The aim is to find which of 10 films with (010) faces has an ionisation energy of 5.88 eV within 0.20 eV. Calculations with HSE06 in the unnamed plane-wave code treat the candidates one after the other.

The following table collects the band gap of each candidate as obtained in earlier calculations.

```
candidate,crystal structure,film,band gap (eV)
NiWO4(010),P2/c,16.9 Å,3.59
Ag2SiSe3(010),Cmc2_1,10.8 Å,2.08
Ga2In2Te5S(010),Cm,8.3 Å,2.13
Ga2O3(010),Pbcn,5.0 Å,2.92
Ag2SnTe2Se(010),Cmc2_1,13.4 Å,1.00
BaMgF4(010),Cmc2_1,21.9 Å,8.57
SrZnO2(010),Pnma,5.0 Å,2.50
SrN6(010),Fddd,14.4 Å,4.72
Ba2ZnAsN(010),P2_1/m,4.1 Å,1.34
Sr2MgSb2(010),Cmc2_1,8.8 Å,1.36
```

Among films with (010) faces, earlier results indicate that the band gap and the ionisation energy mostly rise together, with a larger band gap pointing to a higher ionisation energy. This guides the search. The search begins with Ag2SnTe2Se(010), which yields 5.38 eV. The value falls short of the target. We therefore choose Ba2ZnAsN(010), whose band gap is larger at 1.34 eV, and obtain 2.59 eV. The result for Ba2ZnAsN(010) moves away from the target, against the rule of thumb, so the band gap is not all that counts. We continue the search. Since the result is too low, the next candidate has a larger band gap. SrN6(010) (4.72 eV) gives 6.35 eV. A linear estimate from the last two results places the target near a band gap of 4.30 eV. The nearest remaining candidate, NiWO4(010) with 3.59 eV, yields 9.11 eV. Against expectation, the result for NiWO4(010) is further from the target, so the band gap gives only partial guidance. We keep searching. To bring the value down, we move to Ag2SiSe3(010), which has a smaller band gap (2.08 eV). Its result is 5.96 eV. The crystal thus meets the target of 5.88 eV, and no further candidate is needed.